There are 12 crystals of space group R3m to choose from, and the aim is an elastic constant C11 of 134 GPa, within 8 GPa. Each candidate's elastic constant C11 is computed separately at the SevenNet-l3i5 level in SevenNet.

Earlier calculations give the mean nearest-neighbour distance of each candidate, as listed in the table below.

| candidate | mean nearest-neighbour distance (Å) |
|---|---|
| TiMoC | 2.10 |
| GaCdBiTe | 2.78 |
| Zr2GaNi8Ag | 2.53 |
| NiPtRu2Si8 | 2.39 |
| TiCrCN | 2.04 |
| Zn4CdTe4Se | 2.65 |
| AlTlSeS | 2.68 |
| MgAlInO4 | 1.96 |
| CdGeN2 | 1.95 |
| Al3InSb3As | 2.65 |
| Zn5Hg2TeS6 | 2.42 |
| TiAl3Ni3W | 2.48 |

Which candidate to try is decided with reference to crystals of space group R3m, for which earlier work shows that a larger mean nearest-neighbour distance is mostly accompanied by a lower elastic constant C11. We begin with Al3InSb3As, which gives 70 GPa. As the result falls short of the target, the next candidate should have a smaller mean nearest-neighbour distance. Zn5Hg2TeS6, with 2.42 Å, yields 83 GPa. The next candidate, TiMoC, has a smaller mean nearest-neighbour distance, namely 2.10 Å, since the last result was too low. Its value is 287 GPa. A linear estimate places the target at a mean nearest-neighbour distance of about 2.34 Å, and the remaining candidate nearest to it is NiPtRu2Si8, whose mean nearest-neighbour distance is 2.39 Å. Its result is 167 GPa. After four runs, the search ends without a match. The rule that guided it, together with the values obtained, points to a mean nearest-neighbour distance between 2.39 Å and 2.42 Å for a target of 134 GPa, but no candidate left untried lies in that range. Of the crystals computed, NiPtRu2Si8 came closest, with 167 GPa.